For NbWS4 (single layer), we look for the biaxial strain in its plane that gives a minimum optical phonon frequency of 122.77 cm⁻¹ within 0.50 cm⁻¹, using PBE calculations in the unnamed code. Runs are possible only at -1.5, 0, +1.5 and +3 %, and the search therefore stays within this set.

At 0 %, the first calculation yields 129.79 cm⁻¹.
This is too high, and one run does not show which way to go, so we make a second run at +1.5 %. It gives 126.17 cm⁻¹.
Drawing a straight line through the last two results, we expect the target at about +2.9 %. The run at +3 %, the nearest setting, yields 122.47 cm⁻¹.
This is close enough to the target of 122.77 cm⁻¹, and the protocol ends after three runs.